Calculations with MACE-MPA-0 in MACE are used to identify which of 15 crystals of space group P4/mmm has an elastic constant C11 of 211 GPa, within 8 GPa. The candidates are treated one at a time. Earlier calculations provide the mean nearest-neighbour distance for each candidate, as given in the following table.

| candidate | mean nearest-neighbour distance (Å) |
|---|---|
| CaMgTi2P4 | 2.614 |
| LaScAl2O6 | 1.999 |
| BaSr2Ta3O9 | 2.199 |
| CoNi2Cu4Pt | 2.548 |
| KLaZr2O6 | 2.249 |
| CaCuO2 | 2.085 |
| V3Zn8Pt | 2.707 |
| Al2Fe6C | 2.159 |
| Ti2ZnPd | 2.734 |
| SrMgO2 | 2.431 |
| Ba3Nb2SnO9 | 2.253 |
| SrTi2GeO6 | 2.118 |
| KLaCr2O6 | 2.096 |
| ZrSiN2 | 2.230 |
| Ca3GaN3 | 2.110 |

Earlier results for crystals of space group P4/mmm show that those with a larger mean nearest-neighbour distance mostly have a lower elastic constant C11. This guides the choice of candidates.

1. The first candidate is Al2Fe6C, whose elastic constant C11 comes out as 343 GPa.
2. With the value too high, CoNi2Cu4Pt is chosen next for its larger mean nearest-neighbour distance of 2.548 Å. Its result is 206 GPa.

Having reached the target after two runs, the search ends with this crystal.